My aim was a crystal with a formation energy of -0.560 eV/atom, within 0.090 eV/atom, chosen from 13 crystals that contain lithium. I calculated each candidate's formation energy in turn with r2SCAN+rVV10 in the unnamed code. Earlier calculations already give the mean nearest-neighbour distance of each candidate, and I have collected them in the table below.

```
candidate    structure  mean nearest-neighbour distance (Å)
LiCoIrSi          P3m1                                2.353
Li12Sc4SO11       Amm2                                1.944
Li4HfCO6            C2                                1.688
KLi3PbO4           P-1                                2.032
Li2Nb2PbO7      I4/mmm                                2.031
LiCoIrSi         F-43m                                2.424
Li4ZrCO6            C2                                1.689
LiAlS2           I-42d                                2.298
LiOsO3            R-3c                                1.899
LiNbO3             R-3                                1.931
LiMg2P2         I4/mmm                                2.695
Li2TaNbO6         C2/c                                1.980
LiGaCo2O4         C2/m                                1.920
```

Earlier results offer a useful hint for crystals that contain lithium. Those with a larger mean nearest-neighbour distance mostly also have a higher formation energy, so I chose with that in mind.

I began with Li2TaNbO6 and got -2.835 eV/atom.

Falling short of the target, I turned to a crystal with a larger mean nearest-neighbour distance, LiMg2P2 at 2.695 Å. It gives -0.447 eV/atom.

The result is above the target, so I picked LiCoIrSi (F-43m), whose mean nearest-neighbour distance is smaller at 2.424 Å. It gives -0.528 eV/atom.

So this is the crystal the search was meant to find.